**Worked solution: matching the volume per atom of SrC2 (I4/mmm) by choice of strain along [110] under uniaxial stress**

Problem: at which strain along [110] under uniaxial stress does the volume per atom of SrC2 (I4/mmm) reach 19.57 Å³, within 0.03 Å³? I answer this with PBE calculations in CP2K. I can only carry out calculations at -2, -1, 0, +1 and +2 % and at no other setting.

The first run, at 0 %, gives 19.43 Å³. The result is too low. I know that stretching a crystal usually gives it more volume, so the next setting is +2 %. It gives 19.72 Å³. The straight line through the last two runs crosses the target at about +1.0 %. I therefore calculate at +1 %, the nearest setting, which yields 19.57 Å³. With this I have met the target of 19.57 Å³ after three runs.